## Share of Nb replaced by V needed for a given density in Nb4N5 (I4/m)

At which share of Nb replaced by V does the density of Nb4N5 (I4/m) reach 6.46 g/cm³, within 0.08 g/cm³? Calculations with PET-MAD-S 1.6 in UPET answer this. Calculations can be done for 0, 25, 50, 75 and 100 % and for no other setting.

The first run, at 75 %, gives 5.89 g/cm³. This lies below the target. A second run at 25 % should show which way to go. It yields 6.82 g/cm³. By a linear estimate, the target lies at about 44 %. The next run is at 50 %, the nearest available setting. It yields 6.40 g/cm³. The tolerance is met, so the search ends. It took three runs in total.